Calculations with PET-OMat-S in UPET 0.3.1 are carried out on 13 crystals of space group R-3c that contain oxygen, one at a time, to find one with a density of 4.12 g/cm³, within 0.20 g/cm³.

For all candidates, the mean atomic mass is available in advance. The values are as follows.

| candidate | mean atomic mass (u) |
|---|---|
| Zr3O | 72.4 |
| NiCO3 | 23.7 |
| Ru2O3 | 50.0 |
| LaGaO3 | 51.3 |
| MgCO3 | 16.9 |
| CaCO3 | 20.0 |
| KBiO3 | 59.2 |
| TiBO3 | 21.3 |
| ScBO3 | 20.8 |
| NdAlO3 | 43.8 |
| KBe2BO3F2 | 17.1 |
| ScAlO3 | 24.0 |
| Y2O3 | 45.2 |

Earlier results for crystals of space group R-3c that contain oxygen show that those with a higher mean atomic mass mostly have a higher density. This relation is used to guide the choice of candidates.

For ScBO3, the first crystal considered, the calculation gives 3.35 g/cm³.

As the result is too low, a candidate with a higher mean atomic mass is taken next. For ScAlO3 (24.0 u), the calculation gives 4.11 g/cm³.

The value agrees with the target of 4.12 g/cm³ within the tolerance, so this crystal is the one being looked for.